At which strain along [11-20] under uniaxial stress does HfNbN2 (P-6m2) have a Fermi velocity of 4.754 ×10⁵ m/s, within 0.007 ×10⁵ m/s? We answer this question with PBEsol calculations in the unnamed plane-wave code. Only the settings -1, 0, +1 and +2 % are open to us for calculations.

At 0 %, our first run yields 4.705 ×10⁵ m/s. Because the result is too low and one run gives no direction, we add a run at -1 %, which yields 4.750 ×10⁵ m/s. The search stops here, with two runs in total, because this value matches 4.754 ×10⁵ m/s closely enough.